The aim was to find the share of Ti replaced by Hf that brings the volume per atom of Ti3VO8 (Cm) to 12.1 Å³, within a tolerance of 0.1 Å³, on the basis of PBE calculations carried out in CP2K 2026.2. Runs can be carried out only at 0, 33.3, 66.7 and 100 %, with no intermediate settings.

The search starts at 100 % with a result of 13.9 Å³.
With the first run placed at one end of the range of settings and its result too high, all remaining candidates lie on a single side. Among them, 66.7 % comes next, and it gives 13.3 Å³.
From a straight line through the last two points, the target should lie at roughly 0 %. The run at 0 %, the nearest setting available, yields 12.1 Å³.
This value is within the tolerance, so the search ends after three runs.